Selecting from crystals of space group Pm by formation energy

One candidate at a time, the formation energy is calculated with PBEsol+D3(BJ) in SIESTA 5.4.2 until one of 13 crystals of space group Pm gives -0.389 eV/atom within 0.040 eV/atom. Known in advance for all candidates: the mean atomic mass.

```
candidate    mean atomic mass (u)
Ga4Sb2AsP                   78.54
MgCd2Te3                   105.32
In4TeSe2S                   97.11
Al4Sb2AsP                   57.17
Si5SnN8                     26.51
Si3Sn3N8                    39.46
Ga2In2TeSe3                 91.70
Si2GeSnO8                   31.29
Mg5CdTe6                    83.29
SiSn5N8                     52.41
Sb2As2Te5Se                111.03
MgCd5Te6                   112.66
In4Sb2AsP                  101.09
```

The choice of candidate relies on earlier results for crystals of space group Pm, in which a higher mean atomic mass mostly came with a higher formation energy.

For Sb2As2Te5Se, calculated first, the result is -0.072 eV/atom.

Since the value is above the target, Ga2In2TeSe3 follows, with its lower mean atomic mass of 91.70 u. It gives -0.416 eV/atom.

The target was -0.389 eV/atom, and this crystal meets it. Search stopped after two runs.